Density of Sr (fcc) as a function of share of Sr replaced by Ca

Target: a density of 1.92 g/cm³ for Sr (fcc), within 0.05 g/cm³. Setting: share of Sr replaced by Ca. Method: PBE in GPAW 26.7.0. For this, the options are 0, 12.5, 62.5, 75 and 100 %, with nothing outside that list.

At 62.5 %, the first result is 2.06 g/cm³.

That is above the target, and a single run does not show which way to move, so a second run is made at 0 %. It gives 2.66 g/cm³.

Drawing a straight line through the last two results puts the target near 77 %. We run the nearest available setting, 75 %, and get 1.91 g/cm³.

This is close enough to 1.92 g/cm³, and the search ends.